The aim is to establish, by PBEsol calculations in VASP, the strain along [100] under uniaxial stress at which the mean nearest-neighbour distance of IrRu4W (Amm2) equals 2.605 Å to within 0.003 Å. For this study, calculations are possible at -3.6, -2.4, -1.2 and 0 % and at no other setting.

At −1.2 % the result is 2.641 Å.

The value so far is too high. Since stretching a crystal usually moves its atoms apart, the next setting is −3.6 %, on the side this indicates. It gives 2.607 Å.

That is close enough to the target, and the search stops at this point.